### Searching over the biaxial strain in the (0001) plane for a wanted volume per atom in SiSnC2 (P3m1)

The aim is to find the biaxial strain in the (0001) plane at which SiSnC2 (P3m1) has a volume per atom of 13.13 Å³, to within 0.06 Å³. The runs use PBE in VASP. Keep in mind that runs are restricted to -2.4, -1.2, 0, +1.2 and +2.4 %.

We start at 0 % and get 13.39 Å³. So far the result is too high. We know that stretching a crystal usually gives it more volume. That points to -1.2 %, which gives 13.13 Å³. Close enough to the target of 13.13 Å³. The search ends after two runs.